The task is to find, among 16 crystals of space group Cc, one with a formation energy of -0.292 eV/atom, within 0.050 eV/atom. Candidates are calculated one by one with PBE in VASP.

The table lists the mean nearest-neighbour distance of each candidate. The values come from earlier calculations.

```
candidate	mean nearest-neighbour distance (Å)
ZrSi2N4	1.772
PdPt3Si2Ge2	2.477
Al3As2P	2.420
Ge2CSO	1.920
Cu2SnTe3	2.633
Si3Ge	2.367
In2PbO4	2.102
Sr2Hf2Pb2Bi	3.057
TiSi2N4	1.762
HfSi2N4	1.768
SiGeSnTe6	2.661
MgZn3O4	1.992
Al2GaSb3	2.694
InAuSn3	2.904
NbAlBi	2.820
GaInTe3	2.692
```

The choice rests on earlier results for crystals of space group Cc. In these, the mean nearest-neighbour distance and the formation energy mostly rise together.

The search begins with InAuSn3, whose formation energy is -0.085 eV/atom. The last result is too high. So a crystal with a smaller mean nearest-neighbour distance is next: GaInTe3, with 2.692 Å. It gives -0.301 eV/atom. The result is within the tolerance. The search ends with this crystal.